Among 10 crystals of three elements, one with an effective electron mass within 0.03 mₑ of 0.38 mₑ is sought. Calculations with LDA in SIESTA are run for one candidate at a time. These calculations start from structures that had already been relaxed with PBEsol. Listed below is the band gap of the candidates, as found in earlier calculations.

| candidate | structure | band gap (eV) |
|---|---|---|
| Ga3InO6 | R3 | 2.1 |
| Sc3In5N8 | P-4 | 1.5 |
| MgSc2O4 | R3m | 2.8 |
| In6WO12 | R-3 | 2.0 |
| AlGa5N6 | R3 | 2.4 |
| Si3GeO8 | P2/m | 3.6 |
| ZnHgS2 | P3m1 | 0.4 |
| NaAgCl2 | P-3m1 | 1.6 |
| CaCO3 | Pnma | 4.0 |
| Al2InAs3 | I-4m2 | 1.0 |

The choice of candidates follows a pattern seen in earlier results for crystals of three elements: a larger band gap mostly comes with a larger effective electron mass.

Starting with Sc3In5N8, the calculation gives 0.34 mₑ.

The result falls short of the target. Moving to a larger band gap, the next candidate is NaAgCl2 (1.6 eV), which gives 0.37 mₑ.

The search ends here, since this crystal meets the target of 0.38 mₑ.